Which pressure gives AlBAsN (P-6m2) the wanted volume per atom

Using VASP with PBE+D3(BJ), we vary the pressure for AlBAsN (P-6m2) until its volume per atom comes to 13.85 Å³, within 0.07 Å³. The available runs cover 0, 1.5, 3 and 4.5 GPa and no other settings.

At 0 GPa, the first result is 14.91 Å³.
Setting 1.5 GPa is tried next and gives 14.29 Å³. The choice follows from the last result being too high, since pressure lowers the volume per atom.
Drawing a straight line through the last two points gives about 2.6 GPa. The nearest setting we can use, 3 GPa, yields 13.83 Å³.
With this, the target is met and the search is complete.

Below, the runs described above are listed in the sequence in which they were made.

```json
[
  {"pressure (GPa)": 0, "volume per atom (Å³)": 14.91},
  {"pressure (GPa)": 1.5, "volume per atom (Å³)": 14.29},
  {"pressure (GPa)": 3, "volume per atom (Å³)": 13.83}
]
```